Among 17 films with (11-20) faces that contain sulfur, we seek one whose ionisation energy equals 6.2 eV within 0.1 eV. The ionisation energy is computed with PBE0@PBE in GPAW 26.7.0, for a single candidate per run. All structures come from a preceding relaxation carried out with PBE. The following table gives, for each candidate, the band gap as found in earlier calculations.

```
candidate          crystal structure    film  band gap (eV)
SnPbTeS(11-20)                   R3m   8.8 Å           2.07
Al2CS(11-20)                     R3m   8.6 Å           2.11
CdHgS2(11-20)                    R3m  10.5 Å           2.42
La2SO2(11-20)                  P-3m1  10.2 Å           4.39
Pb2SeS(11-20)                   R-3m   8.6 Å           2.53
AgBiS2(11-20)                   R-3m   8.1 Å           2.35
CdPbSeS(11-20)                   R3m   8.5 Å           3.18
CdZnS2(11-20)                    R3m   4.0 Å           4.15
Zn3CdSe2S2(11-20)               P3m1  10.0 Å           3.31
ZnCd2SeS2(11-20)                P3m1   4.1 Å           3.86
Mg3TeSeS(11-20)                 P3m1   4.3 Å           4.49
MgZnSeS(11-20)                  P3m1   8.1 Å           4.30
Zn3TeSeS(11-20)                 P3m1   8.2 Å           3.33
NaYS2(11-20)                    R-3m   8.0 Å           4.35
ZnCdSeS(11-20)                  P3m1   6.2 Å           3.68
CdS(11-20)                  wurtzite   4.2 Å           3.98
SrCaTeS(11-20)                   R3m   6.6 Å           2.83
```

For films with (11-20) faces that contain sulfur, earlier results indicate that the ionisation energy is mostly higher when the band gap is larger. The next candidate is chosen with this in mind. Run 1: Zn3CdSe2S2(11-20), which gives 6.8 eV. The result is above the target. We therefore choose a candidate with a smaller band gap, namely Pb2SeS(11-20) (2.53 eV), and obtain 5.5 eV. A straight line through the two latest points gives a band gap of about 2.95 eV. The nearest candidate left is SrCaTeS(11-20) (2.83 eV), which gives 5.0 eV. SrCaTeS(11-20) does not follow the rule of thumb: its result lies further from the target. This shows that the band gap is not all that matters. The search continues. Since we are below the target, we move to a larger band gap. CdPbSeS(11-20), at 3.18 eV, gives 6.2 eV. This crystal is therefore the one we were looking for, and the search ends after four runs.